# Looking for the right band gap among crystals that contain hydrogen

The question is which of 12 crystals that contain hydrogen reaches a band gap of 2.97 eV, give or take 0.20 eV. Each candidate gets its own r2SCAN calculation in the unnamed plane-wave code. The table below gives the mean atomic mass for all candidates, known in advance.

```
candidate    structure  mean atomic mass (u)
TiH             P6/mmm                  24.4
Mg3H4O5          P-3m1                  13.1
AlH3             Fd-3m                   7.5
ZrReH           P4/nmm                  92.8
NaH           P6_3/mmc                  12.0
Ba2MgH6          P-3m1                  33.9
CsH        zinc blende                  67.0
CoH          rock salt                  30.0
KHF2            I4/mcm                  19.5
Na3HSe           Pm-3m                  29.8
AlH3              R-3c                   7.5
AlH3              Pnnm                   7.5
```

Here's a helpful pattern: among crystals that contain hydrogen, the mean atomic mass and the band gap tend to move in opposite directions. A higher mean atomic mass mostly means a smaller band gap.

1. The first candidate is AlH3 (Fd-3m), which gives 3.86 eV.
2. The value being too high, the search turns to KHF2, which has a higher mean atomic mass (19.5 u). Its calculated value is 8.00 eV.
3. So KHF2 took us further from the target, even though mean atomic mass said otherwise. Mean atomic mass is only a rough guide, and the search continues. Since the result is above the target, we pick CsH with its higher mean atomic mass of 67.0 u. That gives 3.15 eV.

That matches the target of 2.97 eV within the tolerance, so this crystal is the one we wanted.